Finding the biaxial strain in the (100) plane at which Ta2O5 (Cmmm) has the density we want

Which biaxial strain in the (100) plane brings the density of Ta2O5 (Cmmm) to 7.262 g/cm³? We accept anything within 0.020 g/cm³. To find out, we run PBEsol in the unnamed code. The catch is that runs exist for 0, +1.2, +2.4 and +3.6 % and for nothing in between.

Start with +2.4 %. The value comes out at 7.382 g/cm³.

Right now we are too high. From physics, stretching a crystal usually lowers its density. So the next run should use +3.6 %. That run gives 7.270 g/cm³. That result falls inside the tolerance. The search ends here, with two runs in total.